Search among crystals that contain indium for a wanted formation energy

Here the question is which of 14 crystals that contain indium reaches a formation energy of -0.47 eV/atom within 0.05 eV/atom, answered by calculating one candidate at a time with PBEsol in GPAW.

The table that follows gives the mean atomic mass of each candidate, known in advance.

\begin{tabular}{lrr}
\hline
candidate & structure & mean atomic mass (u) \\
\hline
In5Sb2P3 & Cm & 91 \\
InCuSeS & I2\_12\_12\_1 & 72 \\
InCu4Bi & P-6m2 & 96 \\
Cs2InAgBr5Cl & I4mm & 92 \\
Na5In3O4 & I4/mmm & 44 \\
Ga2InBiAs2 & P3m1 & 102 \\
AlIn3Hg2Se8 & C2 & 100 \\
InAgPI & R3m & 95 \\
In6SbAs5 & P31m & 99 \\
BaIn2Si2 & P4mm & 85 \\
Al5InSb4As2 & Cm & 74 \\
InTe & CsCl type & 121 \\
Sc2InNi2 & P4/mbm & 64 \\
Sc3InO6 & Pc & 35 \\
\hline
\end{tabular}

Among crystals that contain indium, a higher mean atomic mass has mostly gone with a higher formation energy in earlier results, and the choice of candidates follows this trend.

1. For In5Sb2P3, the first candidate, the result is -0.14 eV/atom.
2. Too high. A crystal with a lower mean atomic mass is chosen, BaIn2Si2 (85 u), and gives -0.04 eV/atom.
3. This step, to BaIn2Si2, took the result away from the target despite the rule of thumb, and the mean atomic mass is therefore not all that matters. As the value is above the target, InCuSeS is chosen next for its lower mean atomic mass of 72 u, and it gives -0.46 eV/atom.

This crystal is therefore the one sought, and the search ends here.